Band gap across crystals of space group P1 that contain sulfur: search for a target value

Goal: a band gap of 1.1 eV (tolerance 0.1 eV) among 9 crystals of space group P1 that contain sulfur. Method: PBE in VASP, one candidate per run. The candidates and their known mean atomic mass are as follows.

\begin{tabular}{lr}
\hline
candidate & mean atomic mass (u) \\
\hline
SnPb2S3 & 104.9 \\
HfSn3S8 & 65.9 \\
Mg3S2 & 27.4 \\
Cu2PbS4 & 66.1 \\
Li2S & 15.3 \\
Be3S5 & 23.4 \\
Mg4Zn3Be5S12 & 30.1 \\
MgCd2S3 & 57.6 \\
BeSn2S3 & 57.1 \\
\hline
\end{tabular}

Earlier results for crystals of space group P1 that contain sulfur link the two properties: a higher mean atomic mass mostly means a smaller band gap. I pick the candidate accordingly.

Starting candidate: HfSn3S8, result 0.9 eV.

The result is below the target. Next came BeSn2S3, with a lower mean atomic mass of 57.1 u, which gave 1.0 eV.

This crystal is the one I was looking for.